### Setting the ionisation energy of BaGa2As2 (P2_1/c) by thickness of a film with (010) faces

This search finds the thickness of a film with (010) faces that gives BaGa2As2 (P2_1/c) an ionisation energy of 4.023 eV, within 0.030 eV. Each run is a PBE calculation in VASP. Calculations are available only at 5.1, 10.1, 15.2 and 20.2 Å.

Starting at 5.1 Å, the value is 3.406 eV. The opening run, at an extreme setting, gave too low a value. That leaves settings on a single side. Next is 10.1 Å, with a result of 4.013 eV. The value falls within the tolerance, and no further runs are needed.